We determine at what strain along [0001] under uniaxial stress the density of MgGeN2 (P3m1) comes to 4.367 g/cm³ within a tolerance of 0.008 g/cm³. The calculations are carried out with r2SCAN in VASP. Runs are available at -1.5, 0, +1.5 and +3 % and at no other setting.

Starting at +3 %, we obtain 4.261 g/cm³.

As the current result is too low and stretching a crystal usually lowers its density, the search continues on the side this indicates, with 0 %. That run gives 4.347 g/cm³.

Since the previous step was in the right direction but too short, we proceed to -1.5 %, where the result is 4.388 g/cm³.

Between the neighbouring settings -1.5 % and 0 % the result passes the target of 4.367 g/cm³, but neither lies within the tolerance, so no setting is found. The nearest is 0 %, which gives 4.347 g/cm³. A linear interpolation between the two results reaches the target at roughly -0.7 %.